**Tuning the volume per atom of Fe2Ni2Pd3Pt (Amm2) through the strain along [010] under uniaxial stress**

To find the strain along [010] under uniaxial stress at which Fe2Ni2Pd3Pt (Amm2) attains a volume per atom of 13.11 Å³, within 0.01 Å³, we performed a series of EAM calculations with LAMMPS. Since runs are possible only at 0, +1.2, +2.4 and +3.6 %, the answer is restricted to these values.

We began at 0 %, where the calculation yields 13.08 Å³. It is known that stretching a crystal usually gives it more volume. As the current result was too low, this pointed to +2.4 % as the next setting, and the run there gave 13.14 Å³. The straight line defined by the last two results crosses the target at approximately +1.2 %, so the next run was made at +1.2 %, the nearest available setting. It yields 13.11 Å³. The result is thus within the tolerance, and the search concluded after three runs in total.